### Which biaxial strain in the (001) plane gives the target density in Ge3Sb2Te3Se3 (C2/m)

Runs in GPAW 26.7.0 with PBEsol are used to find the biaxial strain in the (001) plane at which the density of Ge3Sb2Te3Se3 (C2/m) comes to 6.16 g/cm³, to within 0.01 g/cm³. The available settings are 0, +0.8, +1.6 and +2.4 %, and no others.

Starting at 0 %, the value comes out at 6.22 g/cm³. +1.6 % is tried next because the value so far is too high and stretching a crystal usually lowers its density. The result is 6.09 g/cm³. The last two runs, joined by a straight line, point to about +0.74 %. The run is made at +0.8 %, the nearest setting, and gives 6.15 g/cm³. That meets the target of 6.16 g/cm³ within the tolerance, so no further runs are needed.

For reference, the runs above in the order they were made.

| strain (%) | density (g/cm³) |
|---|---|
| 0 | 6.22 |
| 1.6 | 6.09 |
| 0.8 | 6.15 |